Strain along [100] under uniaxial stress as a control parameter for the effective hole mass of CdGe2SnO7 (C2)

This section determines the strain along [100] under uniaxial stress at which the effective hole mass of CdGe2SnO7 (C2) equals 2.39 mₑ to within 0.01 mₑ, using PBEsol calculations in VASP. Calculations can be carried out only at -2, -1, 0, +1 and +2 %.

The search begins at 0 %, where the value is 2.44 mₑ. The first result lies above the target, but the direction in which to proceed cannot be inferred from one run. At -2 %, the value is 2.35 mₑ. The straight line through the two most recent results meets the target at roughly -1.1 %. At -1 %, the nearest setting that can be used, the calculation gives 2.39 mₑ. Since this is within the tolerance, the search terminates here, having required three runs.